I search 12 crystals that contain calcium for an effective hole mass of 0.397 mₑ, within 0.060 mₑ, calculating each candidate in turn with PBE in VASP 6.6.1. I list below the known band gap of the candidates, as obtained in earlier calculations.

| candidate | structure | band gap (eV) |
|---|---|---|
| Ca3ZnO4 | R-3m | 3.00 |
| CaZrAl2O6 | R32 | 3.68 |
| CaPbS2 | P4/mmm | 0.77 |
| CaCdPCl | P-6m2 | 0.33 |
| Ca2GaCuSe4 | I-42m | 0.80 |
| CaO | rock salt | 3.64 |
| CaHfAl2O6 | Imm2 | 4.18 |
| CaMgTe4 | P2_1/c | 1.39 |
| CaNb2Sn3O9 | P-3m1 | 2.13 |
| CaAl4PbSe8 | P422 | 2.45 |
| Cs2CaHgF6 | Fm-3m | 3.33 |
| CaTi2PbO6 | Cmcm | 1.28 |

I choose the next candidate using a trend seen earlier for crystals that contain calcium: where the band gap is larger, the effective hole mass is mostly larger as well. First I calculate Ca2GaCuSe4 and get 3.836 mₑ. That is too high, so I take a crystal with a smaller band gap next: CaCdPCl, whose band gap is 0.33 eV. It gives 0.083 mₑ. A straight line through the last two results puts the target at a band gap of about 0.37 eV. Of the candidates left, CaPbS2 comes nearest, with 0.77 eV, and it gives 0.132 mₑ. No untried candidate has a band gap in the window from 0.77 eV to 0.80 eV, which is where the results and the search rule point. I therefore end the search after three runs. The nearest value came from CaPbS2: 0.132 mₑ.